Out of 11 crystals that contain indium, one with a band gap of 2.02 eV is sought, within 0.09 eV. Each candidate is calculated in turn with PBE in Quantum ESPRESSO 7.5. Relaxation of the structures was done earlier, using PBEsol.

The candidates and their known mean atomic masses are as follows.

| candidate | mean atomic mass (u) |
|---|---|
| AlIn3N4 (P3m1) | 53 |
| GaIn3N4 (P3m1) | 59 |
| ScGaIn2O6 (P-6m2) | 44 |
| LaInO3 (P3m1) | 60 |
| AlGa2InO6 (P-3m1) | 38 |
| In2O3 (Ia-3) | 56 |
| AlIn7Sb5P3 (P3m1) | 96 |
| LaInRh2Bi (I4mm) | 134 |
| In8Te3SeS4 (Cmm2) | 94 |
| KInS2 (R-3m) | 55 |
| Al2InN3 (Cmc2_1) | 35 |

Previous results for crystals that contain indium suggest a link: a higher mean atomic mass mostly comes with a smaller band gap. The choice of candidates follows this. GaIn3N4 is calculated first. The result is 0.00 eV. The value lies below the target, so the next candidate needs a lower mean atomic mass. Al2InN3, with 35 u, gives 2.27 eV. Joining the last two results by a straight line suggests a mean atomic mass of about 38 u. AlGa2InO6, at 38 u, is the nearest remaining candidate and gives 2.27 eV. Since the value is too high, AlIn3N4 is chosen next for its higher mean atomic mass, 53 u. It gives 0.26 eV. A straight line through the last two results puts the target at a mean atomic mass of about 40 u. Of the remaining candidates, ScGaIn2O6 comes nearest, with 44 u, and gives 1.97 eV. This is the crystal the search was aiming for.